Choosing the biaxial strain in the (001) plane that gives Ta (bcc) a target c-axis product of resistivity and mean free path

The biaxial strain in the (001) plane is varied until the c-axis product of resistivity and mean free path of Ta (bcc) lies within 0.02 ×10⁻¹⁶ Ω m² of 4.28 ×10⁻¹⁶ Ω m². The c-axis product of resistivity and mean free path is obtained with PBE in Elk 10.4.9. Before these calculations, the structures were relaxed with PBEsol. Only the settings -1.5, -0.75, +0.75 and +1.5 % are available for calculation.

The first run, at -0.75 %, gives 4.23 ×10⁻¹⁶ Ω m². The value lies too low. To find which way to go, the next run is at +1.5 %, and it gives 3.97 ×10⁻¹⁶ Ω m². A linear estimate gives about -1.18 %. The nearest setting that can be used is -1.5 %. It gives 4.28 ×10⁻¹⁶ Ω m². This result matches the target of 4.28 ×10⁻¹⁶ Ω m² within the tolerance. The search ends here, after three runs.